Which of 10 crystals of space group Amm2 that contain phosphorus has a formation energy of -0.320 eV/atom, within 0.020 eV/atom? Candidates were calculated one at a time with PBEsol in CP2K. For each candidate the volume per atom was known from earlier calculations, as listed in the following table.

| candidate | volume per atom (Å³) |
|---|---|
| AlGa2InP4 | 21.7 |
| Al2B2PN3 | 10.0 |
| Al2Ga2Sb3P | 27.3 |
| Al2In2SbP3 | 25.3 |
| TaVP2O10 | 13.1 |
| Ta2Au2P3Cl3 | 18.6 |
| Na2Ta2P3Cl3 | 20.2 |
| Ga4Sb3P | 27.0 |
| Li2Ta2P3Cl3 | 18.0 |
| Al2GaInAs3P | 24.0 |

The choice was guided by earlier results for crystals of space group Amm2 that contain phosphorus, in which a larger volume per atom mostly went with a higher formation energy.

First, TaVP2O10 was calculated: -2.104 eV/atom. The value was below the target. A larger volume per atom was needed, and Al2Ga2Sb3P, at 27.3 Å³, gave -0.155 eV/atom. Drawing a straight line through the last two results gave a volume per atom of about 26.1 Å³. Al2In2SbP3, at 25.3 Å³, was closest among those left and gave -0.277 eV/atom. From the last two results, a linear estimate placed the target near a volume per atom of 24.6 Å³. The candidate closest to this, Al2GaInAs3P with 24.0 Å³, gave -0.329 eV/atom. This crystal met the target within the tolerance, so the search ended here.